Selecting among films that contain tungsten by surface energy

The aim was to identify which of 15 films that contain tungsten had a surface energy of 1.53 J/m² within 0.10 J/m². Candidates were calculated one after the other with PET-OMAD-S in UPET. The following table lists the candidates together with their mean nearest-neighbour distance, taken from earlier calculations.

| candidate | crystal structure | film | mean nearest-neighbour distance (Å) |
|---|---|---|---|
| TiRh2W(110) | P4/mmm | 5.9 Å | 2.579 |
| W2Mo5(001) | C2/m | 15.7 Å | 2.633 |
| TiW(010) | Cmmm | 11.4 Å | 2.672 |
| W2Mo(001) | Fmmm | 20.0 Å | 2.690 |
| HfWN2(11-20) | P-6m2 | 4.4 Å | 2.075 |
| Ta8W(100) | I4/mmm | 19.6 Å | 2.762 |
| Ti5Ru4W(101) | P4/mmm | 9.0 Å | 2.532 |
| Ta5WC6(010) | Cmmm | 20.1 Å | 2.164 |
| TaWMo(110) | I4mm | 11.2 Å | 2.667 |
| CaWO4(001) | I4_1/a | 8.6 Å | 1.888 |
| NbWMoSi6(100) | Fmm2 | 9.1 Å | 2.551 |
| ZrCu2WO6(11-20) | R-3 | 10.4 Å | 1.875 |
| W3Si5Ge(100) | Fmm2 | 4.6 Å | 2.529 |
| WSiGe(100) | Cmmm | 7.0 Å | 2.572 |
| TiWO4(100) | I-4m2 | 5.9 Å | 1.832 |

For films that contain tungsten, earlier results indicated that the surface energy was mostly higher when the mean nearest-neighbour distance was larger. The choice of candidates followed this trend. The search started with W2Mo5(001) and obtained 3.37 J/m². This result was too high, so a crystal with a smaller mean nearest-neighbour distance was taken next: CaWO4(001), with 1.888 Å, gave 0.49 J/m². From a straight line through the two latest results, the target was expected near a mean nearest-neighbour distance of 2.157 Å. We therefore calculated Ta5WC6(010), with 2.164 Å, and obtained 1.50 J/m². This crystal was accordingly the one sought, and no further candidates were examined after three runs.